# TaNbN2 (Imm2): adjusting biaxial strain in the (001) plane to reach a given mean nearest-neighbour distance

I ask at which biaxial strain in the (001) plane the mean nearest-neighbour distance of TaNbN2 (Imm2) reaches 2.2347 Å, within 0.0040 Å, and answer it with LDA calculations in SIESTA. I can only run calculations at the following settings: -3, -1.5, 0, +1.5 and +3 %.

A first calculation at 0 % yields 2.1938 Å. The value so far is too low. Since stretching a crystal usually moves its atoms apart, I move to +3 %, which gives 2.2343 Å. This meets the target of 2.2347 Å within the tolerance, so no further run is needed.